Using MACE-MPA-0 in MACE 0.3.16, I looked for the biaxial strain in the (0001) plane that brings the volume per atom of HfAlC2 (R-3m) to 11.251 Å³, to within 0.030 Å³. Keep in mind that we can run it at -1, 0, +1 and +2 %, and at no other setting.

Starting at 0 %, the result was 11.436 Å³. Up to now the value is too high. It is known that stretching a crystal usually gives it more volume. Following that, the search moves on to -1 %, where the result is 11.269 Å³. That meets the target within the tolerance, so there was no need to go further. In all, the search used two runs.